The aim was to find the biaxial strain in the (0001) plane at which the band gap of Hf2Se3S (P3m1) reached 0.91 eV within 0.03 eV. This was determined from HSE06 calculations in PySCF. These calculations were performed on structures previously relaxed with r2SCAN+D3(BJ). The grid of settings comprised -3, -2, -1 and 0 % only.

At 0 %, the initial calculation yielded 1.25 eV.

A value that was too high came from the first run, which used an extreme setting. The remaining settings all lay on one side, so -2 % was taken next, with a result of 0.90 eV.

The value was within the tolerance, and the search was complete after two runs.

Interpolation between the runs placed exactly 0.91 eV at about -1.94 %.